Finding a target longitudinal speed of sound among crystals that contain bismuth

Target: longitudinal speed of sound equal to 3.7 km/s within 0.1 km/s, among 14 crystals that contain bismuth. Method PET-OMat-S, code UPET, one candidate per run.

Known beforehand for each candidate is its mean atomic mass:

| candidate | structure | mean atomic mass (u) |
|---|---|---|
| NaScBi2As2 | Pmm2 | 106 |
| InCuSnBi | P3m1 | 127 |
| GaIn4Bi2P3 | Imm2 | 104 |
| LuScBiP | P2_1/m | 115 |
| CsBiP2Se6 | P2_1 | 88 |
| Ga5BiSb4 | Cm | 104 |
| Ni3Sn2Bi2 | C2/m | 119 |
| LaPb2BiO6 | R-3 | 86 |
| Al2BiAs | P3m1 | 84 |
| AlRuBi2O6 | R-3 | 64 |
| BiAsSe4 | Cm | 100 |
| ScBiN2 | C2/m | 70 |
| Cs5Sr2Bi3 | I4/mmm | 147 |
| GaBi | zinc blende | 139 |

Among crystals that contain bismuth, a higher mean atomic mass has mostly gone with a lower longitudinal speed of sound in earlier results, so the search uses that.

The calculated longitudinal speed of sound of LuScBiP, the first candidate, is 3.5 km/s.

Below target, so the next candidate has a lower mean atomic mass: NaScBi2As2 at 106 u. It gives 2.8 km/s.

The result for NaScBi2As2 moved away from the target, against the rule of thumb, so mean atomic mass is not the only factor. Since the value is too low, a lower mean atomic mass is needed. Al2BiAs, with 84 u, gives 4.0 km/s.

From a straight-line estimate the target should lie at a mean atomic mass of about 90 u. Next is CsBiP2Se6 (88 u), giving 1.9 km/s.

Too low. Moving to a lower mean atomic mass, I ran LaPb2BiO6 (mean atomic mass 86 u) and got 3.8 km/s.

That is close enough to 3.7 km/s to be within the tolerance, so this crystal is the one sought.